The aim is to find, among 12 films with (11-20) faces, one with a surface energy of 0.6 J/m² (tolerance 0.1 J/m²). Each candidate is calculated in turn with PBE in VASP. Each candidate's mean nearest-neighbour distance, from earlier calculations:

| candidate | crystal structure | film | mean nearest-neighbour distance (Å) |
|---|---|---|---|
| AuSbTe2(11-20) | R3m | 8.3 Å | 2.7428 |
| CaZrCu2Sn2(11-20) | R3m | 9.0 Å | 2.6904 |
| Hg2TeSe(11-20) | P3m1 | 6.9 Å | 2.7021 |
| LaAlO3(11-20) | R-3c | 5.4 Å | 1.9571 |
| TaC(11-20) | P6_3mc | 5.1 Å | 2.0338 |
| NaCoO2(11-20) | R-3m | 4.4 Å | 1.9760 |
| ZnSiN2(11-20) | R3m | 9.3 Å | 1.7708 |
| Mg3ZnO4(11-20) | P3m1 | 4.9 Å | 1.9199 |
| Cu2PBr(11-20) | R3m | 3.6 Å | 2.2166 |
| Al4C3(11-20) | R-3m | 5.0 Å | 1.9593 |
| CaCd2As2(11-20) | P-3m1 | 8.9 Å | 2.7699 |
| KNaCl2(11-20) | R-3m | 6.4 Å | 2.8627 |

Among films with (11-20) faces, a larger mean nearest-neighbour distance has mostly gone with a lower surface energy in earlier results. The choice follows this.

Starting with ZnSiN2(11-20), the surface energy comes out as 0.9 J/m².

Too high. Next is Al4C3(11-20), with the larger mean nearest-neighbour distance of 1.9593 Å, giving 1.9 J/m².

With Al4C3(11-20), the value went the wrong way, which shows that the mean nearest-neighbour distance is not the only factor. We go on. Since the value is too high, we pick CaCd2As2(11-20) with its larger mean nearest-neighbour distance (2.7699 Å) and obtain 0.6 J/m².

The target, 0.6 J/m², is met within tolerance, so the search ends with this crystal after three runs.